The search covers 12 films with (0001) faces, looking for an ionisation energy of 7.24 eV with a tolerance of 0.10 eV. Each candidate is calculated separately with r2SCAN in VASP. Structural relaxation preceded these calculations and used PBE. Earlier calculations give the band gap of each candidate, listed in the table below.

```json
[
  {"candidate": "GeSn(0001)", "crystal structure": "R-3m", "film": "7.2 Å, H-capped", "band gap (eV)": 0.244},
  {"candidate": "Ge3Cl(0001)", "crystal structure": "–", "film": "10 Å, H-capped, Cl at the surface", "band gap (eV)": 0.229},
  {"candidate": "SiO2(0001)", "crystal structure": "P3_221", "film": "9.2 Å", "band gap (eV)": 4.082},
  {"candidate": "Lu2O3(0001)", "crystal structure": "P-3m1", "film": "11.5 Å", "band gap (eV)": 4.521},
  {"candidate": "In2S3(0001)", "crystal structure": "R-3c", "film": "11.9 Å", "band gap (eV)": 1.246},
  {"candidate": "SiGe(0001)", "crystal structure": "R-3m", "film": "19.4 Å, H-capped", "band gap (eV)": 1.028},
  {"candidate": "Si3N4(0001)", "crystal structure": "P6_3/m", "film": "4.4 Å", "band gap (eV)": 1.574},
  {"candidate": "Al2O3(0001)", "crystal structure": "R-3c", "film": "6.6 Å", "band gap (eV)": 5.705},
  {"candidate": "Si2SO3(0001)", "crystal structure": "–", "film": "7 Å, S at the surface", "band gap (eV)": 3.298},
  {"candidate": "MgO(0001)", "crystal structure": "P6_3/mmc", "film": "12.7 Å", "band gap (eV)": 3.932},
  {"candidate": "Ge3H(0001)", "crystal structure": "–", "film": "10 Å, H-capped, H at the surface", "band gap (eV)": 0.375},
  {"candidate": "Li3Sb(0001)", "crystal structure": "P6_3/mmc", "film": "16.7 Å", "band gap (eV)": 1.063}
]
```

For films with (0001) faces, earlier results link a larger band gap with a higher ionisation energy in most cases, which indicates where to look next.

For Ge3H(0001), the first candidate, the result is 4.53 eV. The next candidate, MgO(0001), has a larger band gap of 3.932 eV, chosen because the last result was too low. Its result is 5.78 eV. A value that is too low calls for a larger band gap, so Lu2O3(0001), whose band gap is 4.521 eV, is calculated next, giving 6.96 eV. The value is too low, which points to a larger band gap. The next candidate, Al2O3(0001) at 5.705 eV, gives 7.23 eV. This crystal meets the target of 7.24 eV, so the search ends after four runs.